Target: a volume per atom of 19.85 Å³, within 0.60 Å³. Candidates: 16 crystals of space group Pnma. Each is calculated with PBE+U in VASP, one at a time.

The mean atomic mass of each candidate is already known. It is listed below.

```
candidate  mean atomic mass (u)
EuInPt                   153.95
TmCoO3                    55.17
BaGd2O4                   73.69
GdOsB2                    92.27
LiFeCuO2                  31.67
CrAgSiO4                  35.99
NaGdGeO4                  45.27
GdAu2Sn4                 146.58
ZnCrGeO4                  36.29
Eu3TlAs3                 126.43
EuPd2Si                   98.22
GdZn2Ge                   90.16
Eu2CrC2                   75.99
KVCoO4                    30.42
Gd2In3Ru2                123.01
LiCrGeO4                  27.94
```

Among crystals of space group Pnma, earlier results link a higher mean atomic mass to a larger volume per atom in most cases. We use this to choose.

First candidate: Eu3TlAs3. Result: 29.71 Å³. Too high. Next is TmCoO3, whose mean atomic mass is lower at 55.17 u. The result is 10.20 Å³. From a straight line through the last two points, the target lies near a mean atomic mass of 90.42 u. We take GdZn2Ge, at 90.16 u, and get 19.84 Å³. With 19.84 Å³, GdZn2Ge meets the target of 19.85 Å³. This took three runs.